Setting the band gap of MgTi2O5 (Cmcm): a search over biaxial strain in the (001) plane

Search over biaxial strain in the (001) plane for MgTi2O5 (Cmcm). Goal: band gap 2.76 eV ± 0.01 eV. Each run uses RPBE in SIESTA 5.4.2. Geometry relaxation was done separately, with PBE. The available settings are limited to 0, +1, +2 and +3 %.

First run, at 0 %: 2.82 eV. Run one sat at the edge of the available settings and came out too high. With one side left to search, +2 % is next. Result: 2.68 eV. The last two runs, joined by a straight line, put the target near +0.9 %. The run at +1 %, the closest setting available, gives 2.75 eV. The result lies within tolerance. Total: three runs.